**Setting strain along [001] under uniaxial stress to reach a given Fermi velocity in TiAlCo2 (P4/mmm)**

At which strain along [001] under uniaxial stress does TiAlCo2 (P4/mmm) have a Fermi velocity of 3.2 ×10⁵ m/s, within 0.1 ×10⁵ m/s? To be answered by PBEsol calculations in GPAW 26.7.0. Runs are available only at -2.4, -1.6, -0.8 and 0 %.

At 0 %: 2.8 ×10⁵ m/s. Result of the first run is below the target. That run already sat at the limit of the range, so the search can only move one way. -1.6 % gives 3.0 ×10⁵ m/s.

Still short of the target. Further on at -2.4 % gives 3.2 ×10⁵ m/s. This is within the tolerance around the target of 3.2 ×10⁵ m/s, so the search ends here after three runs.